The question addressed is which pressure brings the density of KBiO2 (R-3m) to 7.34 g/cm³, within 0.03 g/cm³. Answers are obtained from r2SCAN+D3(BJ) calculations carried out in VASP. Within this study, a crystal can be evaluated at 0, 2.5, 5 and 7.5 GPa only.

The first run, at 2.5 GPa, gives 6.98 g/cm³. The result up to this point is too low. Given that pressure raises the density, the setting 7.5 GPa is examined next. It gives 7.33 g/cm³. The result lies within the tolerance, so the search is concluded.